# A target Young's modulus among crystals of space group P4/mmm that contain oxygen

We search 12 crystals of space group P4/mmm that contain oxygen for a Young's modulus of 102.45 GPa, within 9.00 GPa, running PBEsol in VASP for one candidate at a time. Earlier calculations give the following values of formation energy for the candidates:

| candidate | formation energy (eV/atom) |
|---|---|
| SrZrSeO2 | -2.60 |
| Sr2TaAlO6 | -3.15 |
| BaNaZr2O6 | -2.93 |
| NaCdO2 | -0.93 |
| Rb2NaAuO | -0.68 |
| Ba2HfNbO6 | -3.21 |
| SrPdO2 | -1.71 |
| Ba2TiSnO6 | -2.76 |
| LiTiO2 | -2.74 |
| SrZrAl2O6 | -3.07 |
| Ba2NbFeO6 | -2.60 |
| ZnCdSn2O4 | -0.94 |

Earlier results for crystals of space group P4/mmm that contain oxygen point to a trend. A higher formation energy mostly comes with a lower Young's modulus, so we pick candidates accordingly.

We start with Rb2NaAuO. Its Young's modulus comes out as 31.82 GPa. Because the result is too low, SrPdO2 is calculated next. Its formation energy of -1.71 eV/atom is lower, and it yields 157.34 GPa. That result is too high, so a crystal with a higher formation energy comes next: ZnCdSn2O4, whose formation energy is -0.94 eV/atom. It gives 98.49 GPa. This is the crystal we were looking for, so the search ends here.